At which pressure does the minimum direct gap of AlB3N4 (R3m) reach 0.39 eV, within 0.01 eV? We answer this with rVV10 calculations in the unnamed code. The settings available for the runs are 0, 0.5, 1 and 1.5 GPa, and no others.

Run one is at 0 GPa. It gives 0.35 eV.

The value from the first run, made at the extreme setting, is too low. With only one direction left, we take 0.5 GPa next. The result is 0.42 eV. Between the neighbouring settings 0 GPa and 0.5 GPa lies the target of 0.39 eV, and neither result is within the tolerance. The nearest is 0.5 GPa, at 0.42 eV. Linear interpolation between the two results places the target at roughly 0.29 GPa.